## Adjustment of biaxial strain in the (110) plane to reach a prescribed mean nearest-neighbour distance for MnAl2Co (P4/mmm)

At which biaxial strain in the (110) plane does the mean nearest-neighbour distance of MnAl2Co (P4/mmm) come to 2.471 Å, within 0.002 Å? This is answered by PBEsol calculations carried out in VASP 6.6.1. Results can be obtained at -2.4, -1.2, 0, +1.2 and +2.4 % and at no intermediate or additional settings.

Starting at 0 %, the result is 2.482 Å. It is known that stretching a crystal usually moves its atoms apart. With the current value too high, -1.2 % was therefore chosen next, and 2.472 Å was obtained. The target of 2.471 Å is thus met within the tolerance, and the search is concluded after two runs.